## Tuning the minimum direct gap of SiSnC2 (P3m1) by strain along [0001] under uniaxial stress

The aim is the strain along [0001] under uniaxial stress at which SiSnC2 (P3m1) has a minimum direct gap of 1.922 eV, within 0.020 eV. Runs with PBEsol in VASP 6.6.1 are used to find it. The available settings are limited to -3, -2, -1 and 0 %.

The search starts at −1 %, which gives 1.798 eV. Too low, but the direction is not yet known, so the next run is at −3 %. It gives 2.003 eV. By a straight line through the two latest values, the target lies at about −2.2 %. At −2 %, the nearest setting, the result is 1.919 eV. The value is close enough to the target, so no further run is needed. The search took three runs.